## Searching crystals that contain arsenic for a wanted Young's modulus

We have 10 crystals that contain arsenic to choose from. We want one with a Young's modulus of 74.75 GPa, give or take 3.00 GPa. Each candidate is calculated in turn with MACE-MPA-0 in MACE 0.3.16.

First, the formation energy of every candidate. Earlier calculations give these values:

\begin{tabular}{lrr}
\hline
candidate & structure & formation energy (eV/atom) \\
\hline
BaAu4As2 & R-3m & -0.30 \\
Sr8Au5Pt3As8 & Amm2 & -0.97 \\
Ga4Sb2AsP & Cm & -0.25 \\
GaIn4Sb4As & Cm & -0.14 \\
TaMoAs4 & P2/m & -0.36 \\
GaIn4As5 & R3m & -0.25 \\
Nb2AsPO10 & P-4m2 & -2.31 \\
Al6Ga2As7P & Cm & -0.47 \\
AlBSbAs & Pm & 0.12 \\
AlGa4BAs6 & Cm & -0.22 \\
\hline
\end{tabular}

Earlier results for crystals that contain arsenic link the two properties the opposite way: a higher formation energy mostly comes with a lower Young's modulus. This holds for crystals that contain arsenic, and we use it to guide the choice. The first candidate is TaMoAs4. Its Young's modulus comes out as 216.22 GPa. That is too high. So next we pick a crystal with a higher formation energy: AlBSbAs, at 0.12 eV/atom. It gives 76.23 GPa. This is the crystal we were looking for.